The question addressed here is at which biaxial strain in the (111) plane the volume per atom of Ge (diamond) comes to 22.53 Å³ within 0.04 Å³. Calculations with PBEsol in VASP provide the answer. Runs can be carried out at -0.75, 0, +0.75 and +1.5 %, and at no other setting.

The opening run is made at 0 % and gives 22.82 Å³. It is known that stretching a crystal usually gives it more volume. As the result so far is too high, the search moves to -0.75 %, where the value is 22.54 Å³. The target of 22.53 Å³ is thereby met within the tolerance, and the search ends after two runs.